Here we search 13 films with (10-10) faces that contain palladium for one with a surface energy of 1.807 J/m², with a tolerance of 0.050 J/m². Each step is a MACE-MPA-0 calculation in MACE for a single candidate. Here is the mean nearest-neighbour distance for each candidate, as found in earlier calculations.

| candidate | crystal structure | film | mean nearest-neighbour distance (Å) |
|---|---|---|---|
| Pd6SiGe2(10-10) | P-62m | 11.6 Å | 2.505 |
| FePd(10-10) | R-3m | 3.9 Å | 2.532 |
| CuPd3Sn4(10-10) | P-3m1 | 10.7 Å | 2.690 |
| Co2Pd(10-10) | CdI2 type | 11.4 Å | 2.440 |
| LaZnPd2(10-10) | P6_3/mmc | 7.6 Å | 2.702 |
| Ni2Pd(10-10) | CdI2 type | 11.4 Å | 2.465 |
| NiPdSi(10-10) | P-62m | 5.3 Å | 2.337 |
| Pd2Te3(10-10) | R-3 | 8.1 Å | 2.636 |
| CoPd(10-10) | R-3m | 3.9 Å | 2.477 |
| Pd2Si(10-10) | P-62m | 22.6 Å | 2.460 |
| PdSb(10-10) | NiAs type | 14.3 Å | 2.738 |
| NiPd(10-10) | R-3m | 3.8 Å | 2.492 |
| MnPdGe(10-10) | P-62m | 10.1 Å | 2.576 |

A useful pattern from earlier results: among films with (10-10) faces that contain palladium, a larger mean nearest-neighbour distance mostly comes with a lower surface energy. We will use this as a guide.

1. Our first calculation is for LaZnPd2(10-10), with a result of 1.235 J/m².
2. We are below the target, so we go to MnPdGe(10-10), whose mean nearest-neighbour distance of 2.576 Å is smaller. This gives 1.245 J/m².
3. To bring the value up toward the target, we try Co2Pd(10-10), with a smaller mean nearest-neighbour distance of 2.440 Å. The result is 1.807 J/m².

This lies within the tolerance, so the search ends with this crystal.